Finding the pressure that gives BN (wurtzite) a chosen minimum direct gap

Calculations with HSE06@PBE, run in GPAW, can tell us at which pressure the minimum direct gap of BN (wurtzite) comes to 10.19 eV, within a tolerance of 0.01 eV. Before these calculations, each structure was relaxed with another method, PBEsol. Only the following settings can be computed: 0, 4, 8 and 16 GPa.

At 8 GPa, the starting point, the result is 10.09 eV. The value is below the target, but from one run we cannot yet tell which way the setting should change. A second run at 0 GPa gives 9.99 eV. The last two points, joined by a straight line, suggest about 16.0 GPa. So the next run is at 16 GPa, the nearest setting, with a result of 10.19 eV. The value now falls within the accepted range around the target, so the search is complete after three runs.